This part of the data set asks which of 12 crystals that contain gallium has a Debye temperature of 266.10 K, within 9.00 K. The Debye temperature is calculated for one candidate at a time with PET-OMat-S in UPET 0.3.1.

Previous calculations provide the volume per atom of each candidate. They are summarised in the table below.

| candidate | volume per atom (Å³) |
|---|---|
| Al3Ga3SbAs5 (P3m1) | 24.741 |
| GaIn3S6 (R3) | 21.843 |
| Al4GaAs5 (R3m) | 23.596 |
| Ga6As4PN (Pmm2) | 20.902 |
| AlGa4Sb5 (Imm2) | 30.061 |
| VGa3O7 (R3m) | 12.476 |
| Sc6Al3GaIn2N12 (P-1) | 10.903 |
| AlGa2SbP2 (P3m1) | 23.650 |
| Ga6Sb3AsP2 (P31m) | 25.860 |
| GaAuO2 (R-3m) | 12.533 |
| AlGa3SbAs3 (P3m1) | 25.430 |
| Al3GaSbAs3 (Imm2) | 25.203 |

Among crystals that contain gallium, earlier results suggest that the Debye temperature mostly falls as the volume per atom rises. The search uses this to choose the next candidate.

The search begins with GaAuO2, which gives 339.51 K.

Too high, so the next choice is Ga6As4PN, whose volume per atom is larger (20.902 Å³). The result is 349.42 K.

Contrary to the rule of thumb, Ga6As4PN moved the result away from the target. The volume per atom alone does not decide the outcome, and the search goes on. To bring the result down, the search picks a crystal with a larger volume per atom: Al3GaSbAs3 (25.203 Å³). It gives 333.23 K.

The last result is too high, so a crystal with a larger volume per atom is next: AlGa4Sb5, whose volume per atom is 30.061 Å³. It gives 257.17 K.

It matches the target of 266.10 K, so the search ends here.